Among 14 crystals that contain selenium, we seek one with a band gap of 2.4 eV ± 0.1 eV, computing candidates in turn with PBE0@PBE using GPAW 26.7.0. All crystal structures had been relaxed with PBEsol prior to these calculations.

Each candidate's mean atomic mass is available beforehand:

```
candidate    structure  mean atomic mass (u)
Al2Se3            R-3c                  58.2
Ba2SrSeO6          R-3                  53.7
ZrHfSe4          P-4m2                  97.6
Mg2Zn3CdSe6       P3m1                  69.2
Sb4SeS5         P2_1/m                  72.6
CsBSe3          P2_1/c                  76.1
MgPb2TeSe2        Imm2                 120.7
CdHg2Se3            C2                 125.1
Mg6TeSeS4           P3                  40.1
MgPb2Se2S         Immm                 104.8
Mg3SeS2             R3                  36.0
MgCdTeSe          P3m1                  85.8
In2CdSe4          Aem2                  94.0
Mg3HgSe4         P-43m                  73.7
```

Earlier results for crystals that contain selenium show that a higher mean atomic mass mostly goes with a smaller band gap, which guides the choice.

First, In2CdSe4 is calculated: 2.2 eV.

Since the value lies below the target, we turn to MgCdTeSe, whose mean atomic mass is lower at 85.8 u. It gives 2.3 eV.

This crystal fulfils the requirement, and the search is complete after two runs.